The aim was to find which of 12 crystals of space group P-6m2 has a longitudinal speed of sound of 8.3 km/s to within 0.1 km/s. Candidates were calculated one after another with the unnamed plane-wave code at the r2SCAN level.

For each candidate, the mean atomic mass is already known and is given in the table below.

| candidate | mean atomic mass (u) |
|---|---|
| TiTaN2 | 64.2 |
| ZrNb3N4 | 53.2 |
| TaMo3N4 | 65.6 |
| WMo3N4 | 66.0 |
| Cr3Ge2 | 60.2 |
| SrCdSi | 76.0 |
| Ta2MoN3 | 83.3 |
| ZrMoN2 | 53.8 |
| CuIr3 | 160.1 |
| NbMo2CN2 | 54.1 |
| ScGaIn2O6 | 44.0 |
| HfWN2 | 97.6 |

The choice of the next candidate was based on earlier results for crystals of space group P-6m2, according to which a higher mean atomic mass is mostly accompanied by a lower longitudinal speed of sound. A value of 6.9 km/s was obtained for the first candidate, Ta2MoN3. The value being below the target, the next candidate was ZrNb3N4, which has a lower mean atomic mass (53.2 u). It gave 8.4 km/s. After two runs, ZrNb3N4 was identified as meeting the target of 8.3 km/s, with 8.4 km/s.